Finding the biaxial strain in the (0001) plane at which CaZnCdO3 (P3m1) reaches a target mean nearest-neighbour distance

The aim is the biaxial strain in the (0001) plane at which CaZnCdO3 (P3m1) has a mean nearest-neighbour distance of 2.073 Å, to within 0.001 Å. Calculations use PBEsol in Quantum ESPRESSO 7.5. The available settings are -4.5, -3, -1.5 and 0 %. No other setting can be run.

The first run, at 0 %, gives 2.081 Å. It is known that stretching a crystal usually moves its atoms apart. Because the current value is too high, the next run used -3 % and obtained 2.065 Å. A straight line through the last two runs reaches the target at about -1.5 %. The nearest available setting, -1.5 %, gives 2.073 Å. Since the result is within the tolerance, the search ends.